### Screening films with (010) faces for a specified electron affinity

The target is an electron affinity of 3.747 eV, within 0.070 eV, among 12 films with (010) faces. Calculations with LDA in CP2K were done for one candidate at a time. The geometries come from an earlier relaxation with PBE. For each of the candidates, the band gap is known from previous calculations. These values are given below.

```
candidate            crystal structure    film  band gap (eV)
Sc2AlN3(010)                      Immm   8.9 Å          0.559
AlGaInBSb4(010)                     Cm   4.3 Å          1.099
Al3Ga3Bi2SbAs3(010)                 Cm  19.2 Å          0.297
ScAl3N4(010)                        Cm   8.1 Å          2.464
Ge5Te4S(010)                        Cm   4.2 Å          0.801
AlGa2P3(010)                      Imm2  17.5 Å          1.020
GaIn3Sb4(010)                       Cm   4.6 Å          0.971
La2MgTiO6(010)                  P2_1/c   8.5 Å          2.952
Sc3Al2N5(010)                     Immm   8.9 Å          0.620
TiSnPb2O6(010)                    Amm2  12.0 Å          1.921
ZrO2(010)                       P2_1/c   7.9 Å          2.204
AlIn2Cu3O6(010)                   C2/m  14.4 Å          0.221
```

Among films with (010) faces, previous results show that the electron affinity is mostly smaller where the band gap is larger, so the choice was guided by the band gap.

I began with Ge5Te4S(010), which gives 4.167 eV. Since the result is too high, I moved to AlGaInBSb4(010), whose band gap is larger at 1.099 eV, and this gives 4.142 eV. The value is above the target, so the next candidate has a larger band gap. This is TiSnPb2O6(010) (1.921 eV), which gives 3.755 eV. This is within the tolerance, so this crystal is the one that was being looked for.